To find out which biaxial strain in the (001) plane gives HfVO4 (Pc) a density of 8.104 g/cm³, within 0.010 g/cm³, we carry out a series of PBEsol calculations in VASP. Calculations are available only at the following settings: -3, -2, -1 and 0 %.

The search opens with a run at 0 %, which gives 7.830 g/cm³.

The value so far is too low. Since stretching a crystal usually lowers its density, the next setting to try is -1 %, which gives 7.920 g/cm³.

From a linear estimate based on the last two runs, the target should be reached near -3.0 %. The closest setting we can use is -3 %, and it yields 8.104 g/cm³.

The result lies within the tolerance of the target value, so no further runs are needed.